Calculations with SevenNet-l3i5 in SevenNet 0.13.0 were run one candidate at a time to find which of 13 crystals of space group R-3m that contain lead had an elastic constant C44 of 12 GPa, within 1 GPa.

Before the search began, we collected the formation energy of each candidate from earlier calculations, as shown in the table.

```
candidate   formation energy (eV/atom)
Cs2Pb3Bi                         -0.22
BePbS2                           -0.35
CaPbF4                           -3.19
Li4Zn2SnPb                       -0.24
Li4In2SnPb                       -0.30
SrPbF4                           -3.21
ZnPbSe2                          -0.46
Li4Cd2SnPb                       -0.31
Ni3SnPbS2                        -0.38
Li4Mg2SnPb                       -0.29
Rb2Pb3Bi                         -0.23
Ca3La3Pb2                        -0.39
BaPbF4                           -3.17
```

We used a trend seen in earlier results for crystals of space group R-3m that contain lead: a higher formation energy mostly went with a lower elastic constant C44. We started with Cs2Pb3Bi, which gave 7 GPa. Because the last result was too low, Ca3La3Pb2, with a lower formation energy of -0.39 eV/atom, was calculated next and gave 11 GPa. This crystal met the requirement, and no further candidates were checked.